Calculations with PBEsol in the unnamed code were used to find at which biaxial strain in the (111) plane the volume per atom of K2NaAlF6 (Fm-3m) came to 13.23 Å³, within 0.03 Å³. Runs were possible only at -2, -1, 0, +1 and +2 %.

The search began at +2 %, which gave 13.74 Å³. At this point the result was too high. It is known that stretching a crystal usually gives it more volume, so the search moved to 0 %. This gave 13.39 Å³. A linear estimate from the last two runs put the target at about -0.9 %, so the next run was at -1 %, the closest setting available. It gave 13.22 Å³. Since this lay within the tolerance, the search was complete.